We look for a band gap of 3.73 eV, within 0.10 eV, among 11 crystals of space group I4/m, calculating one candidate at a time with mBJ in VASP. The crystal structures were relaxed beforehand with another method, PBE.

This table lists the known mean atomic mass of each candidate.

```
candidate,mean atomic mass (u)
HfCd2PbO6,70.7
Sr2ZrTiO6,41.0
Sr2HfSnO6,56.8
SnO2,50.2
Sr2TaGaO6,52.2
Sr2SnPbO6,59.7
Sr2HfTiO6,49.8
HfCd2SnO6,61.8
HfTiPb2O6,73.7
Sr2MgWO6,47.9
Sr2ScNbO6,40.9
```

We can use a trend from earlier results: in crystals of space group I4/m, a higher mean atomic mass usually comes with a smaller band gap. We start with Sr2MgWO6. Its band gap comes out as 4.06 eV. Too high. We pick a crystal with a higher mean atomic mass, Sr2HfTiO6 (49.8 u), and get 3.69 eV. This crystal meets the target within the tolerance, and the search ends after two runs.